## Screening crystals of space group P1 that contain oxygen by volume per atom

The task is to find which of 13 crystals of space group P1 that contain oxygen has a volume per atom of 15.2 Å³, to within 0.7 Å³. We work through the candidates one by one. The calculations use PBE in VASP. The table below gives the known mean atomic mass of every candidate.

| candidate | mean atomic mass (u) |
|---|---|
| CaAl4O | 27 |
| Pb5B4O11 | 63 |
| Al2O | 23 |
| Zn3SnO3 | 52 |
| ZnBe2SO3 | 23 |
| Rb3NaO2 | 52 |
| In8O11 | 58 |
| Hf3WO9 | 66 |
| CdSb2O4 | 60 |
| In2Te2O | 100 |
| BO2 | 14 |
| Sb2TeO2 | 81 |
| Al8O11 | 21 |

The choice was guided by earlier results for crystals of space group P1 that contain oxygen. In that group, those with a higher mean atomic mass mostly have a larger volume per atom. The first candidate is BO2. Its volume per atom comes out as 10.7 Å³. The result is below the target. The next candidate should have a higher mean atomic mass. We choose CaAl4O, at 27 u. It gives 19.7 Å³. The last two results give a linear estimate of about 20 u for the mean atomic mass. Among those left, Al8O11 is nearest, at 21 u. It gives 9.2 Å³. Since the result is too low, we look for a higher mean atomic mass. Al2O has 23 u. Its result is 14.7 Å³. This is within the tolerance. So this crystal is the one, found after four runs.